# Finding the pressure that gives MgCdSn2O6 (R3) the wanted electronic permittivity

The question addressed here is at which pressure the electronic permittivity of MgCdSn2O6 (R3) reaches 4.42, within 0.01, and calculations with VASP at the PBE level are used to answer it. In practice this question can only be addressed at 0, 4, 8 and 16 GPa, since these are the only settings at which runs are possible.

The opening run is made at 4 GPa and returns 4.35.
Being too low, the value calls for a second run to find the direction, and at 8 GPa this yields 4.29.
A straight line through the last two runs reaches the target at about −0.7 GPa, and the nearest available setting, 0 GPa, gives 4.42.
This value is within the tolerance of the target, so no further runs were needed, and the search was complete after three runs.